At what strain along [100] under uniaxial stress does ScTaPb2S6 (C2/m) reach a volume per atom of 23.22 Å³, to within 0.01 Å³? Calculations with PBE in VASP can settle this. Only the following settings are available for the runs: -0.5, 0, +0.5 and +1 %.

Starting at -0.5 %, the run gives 23.12 Å³. The value so far is too low. Since stretching a crystal usually gives it more volume, the next setting to try is +0.5 %, and that gives 23.19 Å³. A straight line through the last two runs reaches the target at about +0.93 %. The nearest available setting is +1 %, which gives 23.22 Å³. That meets the target within the tolerance, and the search ends here.